Selecting from single layers by band gap

Sought: a crystal among 13 single layers with a band gap of 2.273 eV, to within 0.060 eV. Calculations use SCAN in VASP, one candidate after another. The following values of mean nearest-neighbour distance for the candidates come from earlier calculations.

| candidate | mean nearest-neighbour distance (Å) |
|---|---|
| SnO | 2.1131 |
| PtS2 | 2.3723 |
| BiSbTeSe2 | 2.9063 |
| ZnCl2 | 2.4549 |
| PtSnSe4 | 2.5363 |
| ZrHfS4 | 2.5383 |
| BeAl2S4 | 2.2285 |
| ZnHgBr4 | 2.6519 |
| GeBi2Te4 | 3.0276 |
| GeSb2Te4 | 2.9859 |
| AlGaTl2Te2Se2 | 2.5464 |
| Mo2Te3Se | 2.6193 |
| GaTe | 2.5440 |

The choice rests on earlier results for single layers, in which a larger mean nearest-neighbour distance mostly comes with a smaller band gap.

First up is PtS2, with a result of 2.203 eV. The value falls short, so the next candidate has a smaller mean nearest-neighbour distance: BeAl2S4 (2.2285 Å), giving 2.225 eV. Its result matches the target of 2.273 eV within the tolerance, and the search stops after two runs.